Selecting one of the crystals that contain calcium by effective electron mass

Among 9 crystals that contain calcium, I searched for one with an effective electron mass within 0.1 mₑ of 0.5 mₑ, calculating the candidates one at a time with EV93 in VASP. Before the calculations, the crystal structures had been relaxed with r2SCAN. Earlier calculations give the band gap of all candidates, as listed below.

| candidate | structure | band gap (eV) |
|---|---|---|
| Ca8Bi3AsO2 | Amm2 | 1.06 |
| Ca4Bi2O | I4/mmm | 0.89 |
| SrCa3Nb2O9 | P-3m1 | 3.33 |
| Ca4BiAsO | Cmcm | 1.10 |
| Ca4As2O | I4/mmm | 1.40 |
| BaSrCa2Nb2O9 | P-3m1 | 3.39 |
| Ca8BiAs3O2 | Amm2 | 1.32 |
| Ca4Cl5F3 | Pm | 5.37 |
| Ba2SrCaNb2O9 | P-3m1 | 3.16 |

I relied on a trend seen in earlier results for crystals that contain calcium: where the band gap is larger, the effective electron mass is mostly larger as well.

The first candidate is Ca4Bi2O, and its effective electron mass comes out as 0.2 mₑ. Too low, so I looked for a larger band gap and took Ca4As2O (1.40 eV). The result is 0.3 mₑ. The result lies below the target, so the next candidate was Ba2SrCaNb2O9, with a larger band gap of 3.16 eV. Its result is 1.0 mₑ. Outcome of the search: no crystal found. Judging from the results and the rule I followed, the band gap of the wanted crystal should lie between 1.40 eV and 3.16 eV, yet no remaining candidate has a value there. Closest result: Ca4As2O, 0.3 mₑ.